# Locating the pressure at which Y2CdSe4 (P3m1) reached the desired density

We sought the pressure at which Y2CdSe4 (P3m1) had a density of 4.214 g/cm³, within 0.008 g/cm³, and answered the question with SevenNet-0 in SevenNet 0.13.0. Calculations could be performed at 0, 0.5, 1 and 1.5 GPa, and at these settings alone.

The search began at 1 GPa, where the value came out at 4.266 g/cm³.
The current result was too high. As pressure raises the density, the setting was moved to 0.5 GPa, where the value came out at 4.215 g/cm³.
The result was therefore close enough to the target of 4.214 g/cm³, and no further runs were made.